Question: which of 15 films that contain aluminium has an electron affinity of 3.26 eV, within 0.06 eV? The electron affinity is calculated with r2SCAN+D3(BJ) in the unnamed plane-wave code, one candidate at a time. Known band gap, taken from earlier calculations, per candidate:

```
candidate	crystal structure	film	band gap (eV)
Al2GaInN4(100)	I-4	11.3 Å	0.6
NbAlO4(010)	Pbcn	11.3 Å	3.2
AlCuO2(10-10)	P6_3/mmc	12.3 Å	1.8
Al3GaO6(11-20)	R-3	9.8 Å	4.3
AlGa2P3(010)	Imm2	11.7 Å	1.4
Al2O3(10-11)	R-3c	7.9 Å	4.6
Al2SbP(11-20)	R3m	6.2 Å	0.3
AlGa4P5(100)	Imm2	3.9 Å	2.2
GaAlN2(100)	P-4m2	14.1 Å	2.6
Al2GaAsP2(010)	Imm2	7.8 Å	1.5
ZnAlInO4(11-20)	R3m	4.9 Å	1.8
Y2ScAlO6(11-20)	P-6m2	5.3 Å	3.5
AlInBiAs(11-20)	R3m	20.1 Å	0.5
GaAlP2(110)	I-42d	9.6 Å	1.3
ScAl2InN4(11-20)	P3m1	5.0 Å	1.5
```

For films that contain aluminium, earlier results indicate that the electron affinity is mostly smaller where the band gap is larger. The search uses this to decide which candidate to try.

First candidate: GaAlP2(110), with 4.46 eV. This is too high. The next candidate is Y2ScAlO6(11-20), whose band gap is larger, at 3.5 eV. It gives 1.57 eV. A straight line through the last two points meets the target near a band gap of 2.2 eV. Among those left, AlGa4P5(100) is nearest with 2.2 eV. Its result is 3.65 eV. A linear estimate from the last two results gives a band gap of about 2.4 eV. The nearest candidate left is GaAlN2(100) (2.6 eV). Result: 3.25 eV. This is the crystal searched for. The search ends.